This page tracks a search among 9 crystals of space group Fd-3m. The goal is an effective electron mass of 0.183 mₑ, give or take 0.040 mₑ. Candidates are calculated one by one with r2SCAN in VASP 6.6.1. Earlier calculations give the band gap of each candidate. The table below lists them.

| candidate | band gap (eV) |
|---|---|
| Y2Zr2O7 | 3.379 |
| Sn2Bi2O7 | 3.141 |
| Lu2Si2O7 | 5.692 |
| Sn2Sb2O7 | 2.387 |
| Y2Si2O7 | 5.546 |
| WN2 | 0.858 |
| Sn3N4 | 0.932 |
| In2Sn2O7 | 1.058 |
| Si2Sb2O7 | 2.327 |

We pick candidates using earlier results for crystals of space group Fd-3m. In that group, band gaps and effective electron masses mostly rise together.

The search begins with Si2Sb2O7, which gives 0.387 mₑ. The result is above the target. The next candidate should have a smaller band gap. We take In2Sn2O7, whose band gap is 1.058 eV, and get 0.181 mₑ. This crystal meets the target of 0.183 mₑ within the tolerance. We stop here, after two runs.